**Finding a crystal with a set maximum atomic spin moment among films that contain palladium**

Which of 8 films that contain palladium had a maximum atomic spin moment of 0.5 μB, within 0.1 μB? We calculated one candidate after another with LDA in FLEUR MaX-R8.1. All structures had first been relaxed with PBEsol.

The table below lists the density of states near the Fermi level of each candidate from earlier calculations.

| candidate | crystal structure | film | DOS within 0.2 eV of the Fermi level (states/eV per atom) |
|---|---|---|---|
| Ni4PdPt(110) | – | 8 Å, Pd at the surface | 1.783 |
| CoPd(100) | – | 8 Å, Pd at the surface | 1.148 |
| Fe2PdPt(110) | Pmmm | 8.7 Å | 0.974 |
| NiPdPt3(100) | – | 8 Å, Ni at the surface | 1.875 |
| Co3Pd2Ir(100) | – | 8 Å, Ir at the surface | 1.395 |
| Fe3NiPd(001) | – | 13 Å, Pd at the surface | 1.050 |
| Co5Pd2(110) | – | 9 Å, Pd at the surface | 1.172 |
| FePd(11-20) | R-3m | 8.0 Å | 0.896 |

In earlier results for films that contain palladium, the maximum atomic spin moment was mostly smaller when the density of states near the Fermi level was higher. The candidates were chosen with this in mind. For the first candidate, Fe2PdPt(110), the maximum atomic spin moment came out as 3.0 μB. Since the result was too high, we chose NiPdPt3(100), with a higher density of states near the Fermi level of 1.875 states/eV per atom. It gave 0.5 μB. That matched the target of 0.5 μB, so the search stopped after two runs.